The aim of this search is to identify, among 12 crystals that contain iron, one whose degree of spin polarisation near the Fermi level equals 79 % to within 2 %. Each candidate was calculated individually with VASP at the LAK level.

The following table lists, for each candidate, the mean nearest-neighbour distance established in earlier calculations.

| candidate | structure | mean nearest-neighbour distance (Å) |
|---|---|---|
| FeNi | CsCl type | 2.506 |
| FeCo3 | Cu3Au type | 2.554 |
| Fe2IrSn | F-43m | 2.703 |
| Fe3Ni2Pt | P4/mmm | 2.573 |
| FeO | rock salt | 2.153 |
| Fe2NiSn | F-43m | 2.643 |
| Fe3Co2Pt | P4/mmm | 2.535 |
| Sr2HfFeO6 | Fm-3m | 2.094 |
| Fe3Pd2Pt | P4/mmm | 2.721 |
| FePd3 | Cu3Au type | 2.797 |
| FeNi3 | Cu3Au type | 2.532 |
| Sr2FeSnO6 | Fm-3m | 2.127 |

Previous results for crystals that contain iron show a general tendency for the degree of spin polarisation near the Fermi level to be lower when the mean nearest-neighbour distance is larger, and candidates were chosen with this in mind.

For Fe2NiSn, taken first, the result is 23 %. Being below the target, this result points to a smaller mean nearest-neighbour distance. Sr2FeSnO6, with 2.127 Å, was therefore calculated next and gives 99 %. Since the result is too high, a candidate with a larger mean nearest-neighbour distance was selected, namely FeNi (2.506 Å), which gives 80 %. This crystal is therefore the one sought, and the search ends here.